Exercise: search 10 crystals that contain oxygen for a band gap of 0.7 eV. The tolerance is 0.1 eV. We calculate one candidate at a time with PBE in the unnamed code.

Earlier calculations give the formation energy of each candidate. The table below lists these values.

```
candidate                  formation energy (eV/atom)
InClO (Fddd)                                   -1.085
Mg2ZrHfO6 (P4/mmm)                             -2.515
Sr2ZrPbO6 (P4mm)                               -2.417
Ba4ZrHfPb2O12 (P4/mmm)                         -2.474
Mg2CoGeO4 (R3m)                                -1.591
Rb3KNi2O4 (Amm2)                               -1.136
ZrHf2Ti4SnO16 (C2)                             -2.961
TiGaO3 (cubic perovskite)                      -1.890
NaSr2Ta3O10 (P4/mmm)                           -2.853
Zr2TiO6 (P-3m1)                                -3.131
```

Earlier results give us a guide for crystals that contain oxygen. In them, the formation energy and the band gap mostly move in opposite directions. So a higher formation energy points to a smaller band gap.

The search begins with Mg2CoGeO4, which gives 0.0 eV.

The result falls short of the target. The next candidate should have a lower formation energy. We take TiGaO3, whose formation energy is -1.890 eV/atom, and obtain 0.0 eV.

The last result lies below the target. We pick Sr2ZrPbO6, since its formation energy of -2.417 eV/atom is lower. Its result is 0.7 eV.

The tolerance is met. We have found the crystal after three runs.